# Which of the tellurium-doped crystals that contain sulfur has the wanted substitution energy?

The goal is a substitution energy of 1.29 eV, within 0.05 eV. There are 12 tellurium-doped crystals that contain sulfur to choose from, and each is calculated with PBEsol in the unnamed code only when needed. The table below lists the change in volume per atom of every candidate, taken from earlier calculations.

| candidate | crystal structure | defect | change in volume (%) |
|---|---|---|---|
| NbS | NiAs type | Te-doped, cell of 36 atoms | 2.4 |
| Mg2ZnCd2S5 | Imm2 | Te-doped, cell of 30 atoms | 2.5 |
| Cu3AsS4 | Pmn2_1 | Te-doped, cell of 32 atoms | 2.6 |
| La2SeS | P4/mmm | Te-doped, cell of 32 atoms | 1.9 |
| Ag2HgSnSe2S2 | C2 | Te-doped, cell of 32 atoms | 1.1 |
| Cd3SeS2 | Cm | Te-doped, cell of 36 atoms | 1.1 |
| SnS2 | Fd-3m | Te-doped, cell of 48 atoms | 1.3 |
| Ag3AsS4 | Pmn2_1 | Te-doped, cell of 32 atoms | 1.3 |
| Ga2Se2S | Imm2 | Te-doped, cell of 45 atoms | 1.2 |
| ScInS2 | P6_3/mmc | Te-doped, cell of 32 atoms | 2.9 |
| ZnS | R3m | Te-doped, cell of 30 atoms | 2.6 |
| Zr5S8 | R-3m | Te-doped, cell of 52 atoms | 1.4 |

To pick the next candidate, we use a trend seen in earlier results for tellurium-doped crystals that contain sulfur: a larger change in volume per atom mostly comes with a higher substitution energy. The first candidate is Te-doped Cu3AsS4, with a substitution energy of 0.97 eV. With the value below the target, Te-doped ScInS2 is chosen for its larger change in volume per atom of 2.9 %. It yields 1.25 eV. That is within the tolerance, so this crystal is the answer, found after two runs.